The question addressed here is the strain along [001] under uniaxial stress needed for the volume per atom of PaNa3F8 (I4/mmm) to reach 13.476 Å³ within 0.020 Å³. It is answered by r2SCAN calculations run in the unnamed code. Calculations are available only at -1.2, 0, +1.2 and +2.4 %.

The initial run is made at +1.2 % and gives 13.354 Å³.

It is known that stretching a crystal usually gives it more volume. Given a result that is too low, the search continued with +2.4 %, which gave 13.462 Å³. This lies within the tolerance, and the search ends after two runs.